Dependence of the in-plane stress of VBO3 (R-3c) on biaxial strain in the (0001) plane

For VBO3 (R-3c), the biaxial strain in the (0001) plane is sought at which the in-plane stress equals 3.85 GPa within 0.40 GPa. All runs use MACE-MPA-0 in MACE. Of all possible settings, only -1, -0.5, +0.5 and +1 % are covered by calculations.

Starting at +0.5 % yields 2.08 GPa. Given that more stretching needs more tensile stress, and that the present result is too low, the search continues with +1 %. The value there is 4.10 GPa. Here the result is close enough to 3.85 GPa to fall within the tolerance, which ends the search.